The question is which of 10 crystals that contain boron has a band gap of 1.44 eV, within 0.06 eV. The band gap is calculated for one candidate at a time with r2SCAN in GPAW 26.7.0. Structural relaxation was done separately with PBEsol, and the relaxed structures were used as input.

The known values of mean atomic mass for all candidates are given in the following table.

```
candidate	structure	mean atomic mass (u)
HgSnB2C	Pmn2_1	70.59
In2BAs3	P3m1	77.54
HfTaB4	Immm	67.11
BN	zinc blende	12.41
Sc6InB2Sb	P4/mmm	52.79
BP	zinc blende	20.89
FeCoB2	Pmc2_1	34.10
AlBPN	R3m	20.69
Al2B2AsP3	Amm2	30.43
BAs	zinc blende	42.87
```

For crystals that contain boron, earlier results show that a higher mean atomic mass mostly goes with a smaller band gap. This was used to guide the choice.

For HfTaB4, taken as the first candidate, 0.00 eV is obtained. The value is too low. A candidate with a lower mean atomic mass, Sc6InB2Sb at 52.79 u, was calculated next and yields 0.00 eV. As the result is below the target, Al2B2AsP3 was chosen next for its lower mean atomic mass (30.43 u). This gives 0.73 eV. Too low a value is obtained, so the search moves to a lower mean atomic mass. BP, at 20.89 u, gives 1.40 eV. This is therefore the crystal that was being looked for, with the target of 1.44 eV met within tolerance.